### Biaxial strain in the (001) plane as a means of setting the volume per atom of AlCu (P4/mmm)

We determine the biaxial strain in the (001) plane at which the volume per atom of AlCu (P4/mmm) reaches 13.26 Å³ to within 0.01 Å³, using PBEsol calculations in GPAW. The settings considered here are limited to 0, +0.75, +1.5 and +2.25 %.

Starting at 0 %, we obtain 13.11 Å³. The result to date is too low. It is established that stretching a crystal usually gives it more volume, so the search continues with +1.5 %, for which a value of 13.26 Å³ is obtained. Agreement with 13.26 Å³ is thus achieved within the tolerance, concluding the search after two runs.